The biaxial strain in the (0001) plane at which SiGe (R3m) reaches the density I was after

For SiGe (R3m), I searched for the biaxial strain in the (0001) plane that sets its density to 3.82 g/cm³, within 0.01 g/cm³, using PBEsol in GPAW 26.7.0. The settings available to me were limited to 0, +0.8, +1.6 and +2.4 %.

I began with +0.8 %, which gives 3.85 g/cm³. So far the value was too high. It is well established that stretching a crystal usually lowers its density, so the next setting to try was +1.6 %, and it gave 3.80 g/cm³. The search finishes without a match. The target of 3.82 g/cm³ falls between the results for the neighbouring settings +0.8 % and +1.6 %, yet both miss it by more than the tolerance. I would pick +1.6 %, at 3.80 g/cm³, as the closest, and a straight line between the two results crosses the target at roughly +1.28 %.